To find the biaxial strain in the (100) plane at which Co5Ru (Amm2) has a net spin moment per atom of 1.202 μB (within 0.005 μB), I ran a series of PBE calculations with SIESTA 5.4.2. The geometries used here come from an earlier relaxation with PBEsol. The calculations can only be done at -3, -1.5, 0, +1.5 and +3 %, not at values in between.

The search begins at 0 %, which gives 1.166 μB. The value is below the target. With only one run there is no way to know which direction helps, so a second calculation at +1.5 % follows and yields 1.188 μB. From a straight line through the last two runs, the target should be met at around +2.5 %. The closest setting is +3 %, and it gives 1.204 μB. That falls within the tolerance, so no further runs are needed.

To keep track of everything, I have put all the runs in one table, in the order they were done.

```
strain (%)	net moment per atom (μB)
0	1.166
1.5	1.188
3	1.204
```